For Si2GeCO8 (P3), the pressure is sought at which the effective hole mass comes to 1.91 mₑ (within 0.01 mₑ). Calculations with PBE in VASP 6.6.1 were used for this. The available settings are limited to 0, 5, 10 and 15 GPa.

The initial run was done at 0 GPa and yields 2.00 mₑ.

A result that is too high at the edge of the range leaves only one direction open. Accordingly, 5 GPa was chosen next, giving 1.91 mₑ. The target of 1.91 mₑ is thus met within tolerance, and the search stops here.